What we set out to find was the biaxial strain in the (0001) plane that brought the volume per atom of Cd4TeSe2S (P3m1) to 28.993 Å³ within 0.030 Å³, using r2SCAN calculations in GPAW 26.7.0. Only the settings -1, -0.5, 0, +0.5 and +1 % are admissible for the calculations.

To begin with we ran at 0 %, and the result was 29.324 Å³.

At this point the value was too high. We knew that stretching a crystal usually gives it more volume, so we moved to -1 %, which gave 28.995 Å³. So we had hit the target within the tolerance and stopped.